It is to be determined which of 14 crystals of space group I-42m reaches a band gap of 2.2 eV, with a tolerance of 0.1 eV. The calculations are run one candidate at a time in GPAW, with PBEsol.

The formation energy of each candidate, known from earlier calculations, is listed in the table below.

```json
[
  {"candidate": "B4Sb2AsP", "formation energy (eV/atom)": 0.14},
  {"candidate": "Na2CdSnTe4", "formation energy (eV/atom)": -0.49},
  {"candidate": "Zr3GeO8", "formation energy (eV/atom)": -3.10},
  {"candidate": "Cu2HgGeS4", "formation energy (eV/atom)": -0.35},
  {"candidate": "ZrHf2SnS8", "formation energy (eV/atom)": -1.18},
  {"candidate": "CaRu2PbO6", "formation energy (eV/atom)": -1.43},
  {"candidate": "MgZn2CdS4", "formation energy (eV/atom)": -0.92},
  {"candidate": "GaCd2AgS4", "formation energy (eV/atom)": -0.58},
  {"candidate": "NaAg2BiTe4", "formation energy (eV/atom)": -0.09},
  {"candidate": "Y2ZrPbO6", "formation energy (eV/atom)": -2.77},
  {"candidate": "Si5GeC2", "formation energy (eV/atom)": 0.27},
  {"candidate": "K2CdSiS4", "formation energy (eV/atom)": -0.88},
  {"candidate": "MgCd2HgSe4", "formation energy (eV/atom)": -0.64},
  {"candidate": "Rb2AlInSe4", "formation energy (eV/atom)": -0.99}
]
```

For crystals of space group I-42m, earlier results indicate that the band gap is mostly smaller when the formation energy is higher. This trend was applied when selecting candidates. For Cu2HgGeS4, the first candidate, a band gap of 0.0 eV is calculated. The value lies below the target, and a candidate with a lower formation energy is taken: Y2ZrPbO6 (-2.77 eV/atom), which gives 2.3 eV. With this, the sought crystal is found, and no further candidates were calculated.